Runs with r2SCAN in VASP were used to locate the pressure at which the density of InBSb2 (R3m) equals 5.819 g/cm³ to within 0.020 g/cm³. Calculations can only be done at 0, 1.5, 3 and 4.5 GPa.

The first run, at 1.5 GPa, gives 5.986 g/cm³.

So far the value is too high. The next setting follows from the fact that pressure raises the density, which points to 0 GPa. Its result is 5.832 g/cm³.

This is close enough to 5.819 g/cm³, and the search ends after two runs.